The Debye temperature of 15 crystals of space group P3m1 that contain silicon is computed candidate by candidate at the PET-OMat-S level in UPET until a value of 343.2 K within 30.0 K is obtained. The volume per atom of each candidate, as known from earlier calculations, is listed in the following table.

```
candidate,volume per atom (Å³)
Co2Ni6Si3Ge,11.090
Ta3Co2NiSi3,15.184
TaV2SiC2,11.433
Si4GeC,17.293
Si5Ge5Pb2,25.058
VSi5C6,10.684
Si4PbC5,11.931
YAl2SiGe,20.600
CoNi2Mo2Si4,14.083
Si2Ge3Sn,24.428
Si4SnC5,11.606
WMoSi2C4,11.663
Si5Ge5C2,18.356
TiCo6Si3Pb3,14.733
Si4GeC5,10.815
```

The choice of candidates is guided by earlier results for crystals of space group P3m1 that contain silicon, in which those with a larger volume per atom mostly show a lower Debye temperature.

Calculation of the first candidate, Si4PbC5, gives 710.0 K.

Since this result is too high, a crystal with a larger volume per atom is selected next: Si5Ge5C2, with 18.356 Å³, which gives 438.8 K.

A straight line through the last two results places the target at a volume per atom of about 20.621 Å³. Of the remaining candidates, YAl2SiGe (20.600 Å³) lies closest and gives 387.5 K.

A larger volume per atom is sought next because the value is too high, and Si2Ge3Sn, with a volume per atom of 24.428 Å³, gives 335.9 K.

The target of 343.2 K is thus met by this crystal, and no further candidates were examined.